**Sn6O (P-31m): reaching a target lattice parameter c by varying the pressure**

Which pressure gives Sn6O (P-31m) a lattice parameter c of 5.274 Å? A result within 0.007 Å counts as a hit. Runs are made with PBEsol in SIESTA. The calculations can be done only at 0, 2, 4 and 8 GPa.

The first setting tried is 2 GPa. It yields 5.318 Å. So far the result is too high. Since pressure usually shortens the lattice parameters, we move to 8 GPa. The result is 5.219 Å. By a straight line through the last two points, the target lies at about 4.7 GPa. We run at 4 GPa, the nearest setting. This gives 5.278 Å. The target of 5.274 Å is met at 4 GPa, with 5.278 Å. In total we made three runs.

Here are all of these runs in one table. The first row is the earliest run.

| pressure (GPa) | c (Å) |
|---|---|
| 2 | 5.318 |
| 8 | 5.219 |
| 4 | 5.278 |